### Finding the pressure at which WMo3Te8 (Imm2) reaches a target change in volume per atom

In this protocol the pressure is varied until the change in volume per atom of WMo3Te8 (Imm2), calculated with r2SCAN+rVV10 in VASP, matches −9.137 % within 0.400 %. Runs are available at 1.5, 3, 4.5 and 6 GPa and at no other setting.

Starting at 1.5 GPa, we obtain −3.644 %.

The extreme setting used in the first run produced a value that was too high, which leaves only one side of the range open. The run with 4.5 GPa follows and gives −8.478 %.

Moving on in the same direction, as the last step did not go far enough, we calculate at 6 GPa and obtain −10.321 %.

No available setting meets the tolerance. The target of −9.137 % lies between the results for the neighbouring settings 4.5 GPa and 6 GPa, but neither comes close enough. The closer of the two is 4.5 GPa, with −8.478 %, and a straight line between the two results reaches the target at about 5.0 GPa.